Which share of S replaced by Se brings the band gap of CuAg2C3S3N3 (Cm) to 3.34 eV, within 0.02 eV? The answer is sought with HSE06 in VASP. All structures were taken after a relaxation with r2SCAN. Calculations are available only at the following settings: 0, 33.3, 66.7 and 100 %.

At 33.3 %, the result is 3.18 eV. This is too low, and one run does not show which way to go. A second run at 66.7 % gives 3.06 eV.

The direction was wrong. Going to the other side, to 0 %, gives 3.33 eV. The run at 0 % gives 3.33 eV, which meets the target. That ends the search after three runs.